Mg2Ge (antifluorite): adjusting share of Mg replaced by Cd to reach a prescribed lattice parameter a

This search seeks the share of Mg replaced by Cd for which Mg2Ge (antifluorite) has a lattice parameter a of 6.417 Å, with a tolerance of 0.006 Å. Each run is an r2SCAN calculation performed in the unnamed code. Calculations are available only at the following settings: 0, 25, 50, 75 and 100 %.

A first calculation is made at 0 % and returns 6.367 Å.

The first run used the extreme setting, and the value it gave is too low. Only settings on one side of the range remain, so 50 % is tried next. It gives 6.415 Å. The target of 6.417 Å is thereby met within the tolerance, and the search stops here.